We want the biaxial strain in the (001) plane at which the volume per atom of FeNi (Pmmn) reaches 11.529 Å³, within 0.030 Å³, and we find it with PET-OMat-S calculations in UPET. The runs are limited to -2, -1, 0, +1 and +2 %, and nothing in between.

Our first try is at 0 %, and it comes out at 11.233 Å³. Right now we are too low. Here the physics helps: stretching a crystal usually gives it more volume. That points us to +1 %, which gives 11.373 Å³.

The linear estimate from the last two runs puts the target at about +2.1 %. So we go to +2 %, the nearest setting we have, which gives 11.517 Å³. That is within the tolerance, so we stop here after three runs.